For AlN (wurtzite), we look for the biaxial strain in the (10-10) plane that brings the band gap to 3.985 eV, to within 0.006 eV, using PBEsol calculations in GPAW. For this, the options are -0.5, 0, +0.5 and +1 %, with nothing outside that list.

First up is −0.5 %, giving 4.098 eV. Run one used an extreme setting, and its value was too high. That leaves settings on one side only, and 0 % comes next, giving 4.063 eV. By a linear estimate from the last two points, the target sits at about +1.11 %. The run at +1 %, the closest available, gives 3.985 eV. That is within tolerance of the target, so the search stops here after three runs.